Among 15 films with (0001) faces, a crystal with a work function of 3.89 eV, within 0.07 eV, is sought. Candidates are calculated one after the other with PBEsol in Quantum ESPRESSO 7.5. Earlier calculations provide the mean nearest-neighbour distance of every candidate, as shown below.

```
candidate     crystal structure                     film  mean nearest-neighbour distance (Å)
Co3Ru(0001)            P6_3/mmc                    6.0 Å                                 2.43
MgAl2(0001)           CdI2 type                   14.3 Å                                 2.92
Ge(0001)               P6_3/mmc                    7.4 Å                                 2.77
Cd(0001)                    hcp                   16.9 Å                                 2.94
CrSn2(0001)              P6_422                    9.9 Å                                 2.80
Pb(0001)                    hcp                   17.5 Å                                 3.41
PtIr3(0001)            P6_3/mmc                    4.5 Å                                 2.65
Au(0001)               P6_3/mmc                   16.7 Å                                 2.87
Al3Cu2(0001)              P-3m1                    5.0 Å                                 2.49
B(0001)                    R-3m                    8.3 Å                                 1.72
YHf(0001)                     –  11 Å, Hf at the surface                                 3.16
TiNiO3(0001)                R-3                   13.6 Å                                 1.88
VSi2(0001)               P6_422                   12.6 Å                                 2.47
Ru(0001)                    hcp                   10.6 Å                                 2.59
Fe3Sn(0001)            P6_3/mmc                    8.5 Å                                 2.51
```

In choosing candidates, use is made of earlier results for films with (0001) faces, in which a smaller work function was mostly found where the mean nearest-neighbour distance was larger. A first calculation was made for Fe3Sn(0001), giving 4.66 eV. Since the result was too high, Cd(0001) was chosen next for its larger mean nearest-neighbour distance of 2.94 Å. A value of 4.01 eV was obtained. That is too high, so the next candidate should have a larger mean nearest-neighbour distance: YHf(0001), with a mean nearest-neighbour distance of 3.16 Å. It gives 4.00 eV. The last result lies above the target, which points to a crystal with a larger mean nearest-neighbour distance. Pb(0001), at 3.41 Å, produces 3.85 eV. Since this crystal meets the target, it is taken as the result of the search, which required four runs.